At what share of N replaced by C does the mean nearest-neighbour distance of ZrHf4N5 (Immm) reach 2.2856 Å, to within 0.0040 Å? In this example we answer that question with r2SCAN calculations in VASP. Only the following settings are available for the runs: 0, 20, 80 and 100 %.

Our first calculation is at 0 %. The result is 2.2441 Å.
Our first run sat at one end of the range of settings, and the value it gave was too low. The only way forward is towards the other end, so we try 80 % next and obtain 2.2875 Å.
This is within the tolerance, so the search ends here.